The task: find the share of W replaced by Mo at which WO3 (P2_1/c) has a lattice parameter c of 7.7498 Å, to within 0.0010 Å. Each run is a PBEsol calculation in Quantum ESPRESSO. Only the settings 0, 50, 75 and 100 % are available for runs.

At 0 %, the first result is 7.7131 Å.

The first result, taken at an end of the range, was too low. That leaves settings on one side only, so we go on with 75 %, which yields 7.7530 Å.

Since the target falls between the runs at 0 % and 75 %, the next run is at 50 %, in between: 7.7494 Å.

That is close enough to the target of 7.7498 Å, and we are done after three runs.